## Setting the band gap of Ge4TeSeS2 (Pm) by way of the biaxial strain in the (001) plane

The target for Ge4TeSeS2 (Pm) is a band gap of 0.23 eV, within 0.02 eV. The setting to find is the biaxial strain in the (001) plane, and rev-vdW-DF2 calculations in Quantum ESPRESSO are used for it. The choice is limited to -1, 0, +1 and +2 %. Settings in between can't be run.

We start at 0 % and get 0.28 eV. That is too high. One run alone does not tell which way to go, so the next is at -1 %. It gives 0.20 eV. This search comes up empty. The results for -1 % and 0 %, which are next to each other, bracket 0.23 eV, but neither is within the tolerance. -1 % gets closest, at 0.20 eV. A straight line between them crosses the target at roughly -0.6 %.